The task is to find which of 14 crystals of space group P3m1 has a Young's modulus of 71.69 GPa, within 3.00 GPa. The Young's modulus is calculated for one candidate at a time with PBE+D3 in CP2K 2026.2. For each candidate, the mean nearest-neighbour distance is available from earlier work and is summarised here.

```json
[
  {"candidate": "Cd3TeSeS", "mean nearest-neighbour distance (Å)": 2.63},
  {"candidate": "Al3AsP2", "mean nearest-neighbour distance (Å)": 2.39},
  {"candidate": "AlIn2AsP2", "mean nearest-neighbour distance (Å)": 2.49},
  {"candidate": "LuBiO3", "mean nearest-neighbour distance (Å)": 2.30},
  {"candidate": "GaInAsN", "mean nearest-neighbour distance (Å)": 2.16},
  {"candidate": "AlTlAsP", "mean nearest-neighbour distance (Å)": 2.51},
  {"candidate": "ZnCdTe2", "mean nearest-neighbour distance (Å)": 2.71},
  {"candidate": "Al3As2P", "mean nearest-neighbour distance (Å)": 2.42},
  {"candidate": "GeSeS", "mean nearest-neighbour distance (Å)": 2.50},
  {"candidate": "Cd2Hg2SeS3", "mean nearest-neighbour distance (Å)": 2.57},
  {"candidate": "Sn2TeSeS2", "mean nearest-neighbour distance (Å)": 2.72},
  {"candidate": "SiPb3", "mean nearest-neighbour distance (Å)": 2.81},
  {"candidate": "AlIn3SbAs3", "mean nearest-neighbour distance (Å)": 2.65},
  {"candidate": "GaIn2Sb3", "mean nearest-neighbour distance (Å)": 2.77}
]
```

In earlier work on crystals of space group P3m1, crystals with a larger mean nearest-neighbour distance have mostly shown a lower Young's modulus. The next candidate is chosen with this in mind.

For GaIn2Sb3, the first candidate, the calculation gave 56.88 GPa. Too low. Following the rule of thumb, AlIn3SbAs3 was chosen next for its smaller mean nearest-neighbour distance of 2.65 Å, and it gave 62.68 GPa. Drawing a straight line through the previous two results pointed to a mean nearest-neighbour distance of about 2.46 Å. Among those left, AlIn2AsP2 (2.49 Å) was closest. Its result was 83.15 GPa. A linear estimate from the last two results placed the target at a mean nearest-neighbour distance of about 2.58 Å. The nearest candidate left was Cd2Hg2SeS3 (2.57 Å), which gave 37.87 GPa. The straight line through the two latest results met the target at a mean nearest-neighbour distance of about 2.51 Å, and AlTlAsP, at 2.51 Å, was the nearest candidate left. It gave 74.15 GPa. The result matches the target of 71.69 GPa, so this is the crystal that was looked for. The search took five runs.